Adjusting the share of O replaced by N to set the lattice parameter a of WMoO6 (P4mm)

We sought the share of O replaced by N at which WMoO6 (P4mm) had a lattice parameter a of 5.327 Å, within 0.002 Å, and answered the question with PBEsol in SIESTA 5.4.2. Only the settings 0, 4.17, 8.33 and 16.67 % were open to calculation.

The first run, at 16.67 %, gave 5.335 Å. The first run used the extreme setting at one end of the available range, and its value was already too high. Only settings on one side of it could therefore bring the value down, and the next run used 8.33 %, which gave 5.330 Å.

A straight line through the two most recent runs met the target at roughly 3.3 %. Since 4.17 % was the nearest available setting, it was taken next. It gave 5.322 Å. The search ended without success. Between the neighbouring settings 4.17 % and 8.33 % the result crossed the target of 5.327 Å, but both values lay outside the tolerance. The nearer of the two was 8.33 %, at 5.330 Å, and a straight line between them gave about 6.8 % for the target.